### Biaxial strain in the (001) plane as a handle on the volume per atom of Si5GeN8 (Pm)

Task: find the biaxial strain in the (001) plane at which the volume per atom of Si5GeN8 (Pm) reaches 10.572 Å³, within 0.020 Å³. Each trial is a PET-OMAD-S calculation in UPET 0.3.1. You may choose from -1.5, -0.75, 0, +0.75 and +1.5 %, and no other settings are possible.

A first calculation at −0.75 % yields 10.685 Å³. So far the result is too high, and it is known that stretching a crystal usually gives it more volume. The search therefore continues with −1.5 % and obtains 10.584 Å³. Since this is within the tolerance, no further runs are needed. In total the search took two runs.